### A target net spin moment per atom among crystals that contain iron

Which of 12 crystals that contain iron reaches a net spin moment per atom of 1.24 μB, within 0.05 μB? vdW-DF-C09 calculations in SIESTA 5.4.2 test one candidate at a time. The geometries used here were relaxed with PBEsol beforehand. From earlier calculations, the candidates have the following densities of states near the Fermi level:

| candidate | DOS within 0.2 eV of the Fermi level (states/eV per atom) |
|---|---|
| MnFeCoPd (P4mm) | 1.2 |
| ScFe2 (cubic Laves) | 0.7 |
| In2Fe3 (R-3m) | 0.9 |
| MnFeNi6 (P4/mmm) | 0.8 |
| FeGe (P6/mmm) | 0.8 |
| GaFe3 (Fm-3m) | 0.8 |
| KLaHfFeO6 (F-43m) | 0.3 |
| ScFeO3 (R3m) | 0.5 |
| FeRuBi2O6 (R3) | 0.6 |
| TiFeO3 (R3c) | 0.7 |
| Fe6NiAg (P-6m2) | 1.5 |
| FeCo3Ni3Pt (P-4m2) | 1.0 |

Since a higher density of states near the Fermi level has mostly meant a larger net spin moment per atom for crystals that contain iron in earlier results, the next candidate is picked by its density of states near the Fermi level. Starting with TiFeO3, the calculated net spin moment per atom is 0.00 μB. To go up, the next choice is Fe6NiAg, whose density of states near the Fermi level of 1.5 states/eV per atom is higher. It gives 1.34 μB. To come down, the next choice is MnFeCoPd, whose density of states near the Fermi level of 1.2 states/eV per atom is lower. It gives 1.65 μB. The result for MnFeCoPd moved away from the target, against the rule of thumb, so density of states near the Fermi level is not all that counts. The search goes on. To come down, the next choice is FeCo3Ni3Pt, whose density of states near the Fermi level of 1.0 states/eV per atom is lower. It gives 1.22 μB. The result meets the target of 1.24 μB, which ends the search with this crystal.